**Finding the share of S replaced by Te that gives GaCuS2 (I-42d) the wanted lattice parameter c**

Here we search for the share of S replaced by Te that gives GaCuS2 (I-42d) a lattice parameter c of 10.811 Å, within 0.070 Å. Each run is a calculation with PBEsol in the unnamed code. We can only run the calculations at the following settings: 0, 25, 50, 75 and 100 %. Values in between are not available.

For a start, we try 50 %, which gives 11.183 Å. We are above the target, and one run is not enough to know the direction. So the next run is at 0 %, and it gives 10.485 Å. Following a straight line through the last two runs, the target should be at about 23 %. So we try 25 %, the nearest available setting, and get 10.849 Å. We have hit the target of 10.811 Å closely enough, so no more runs are needed. In total the search took three runs.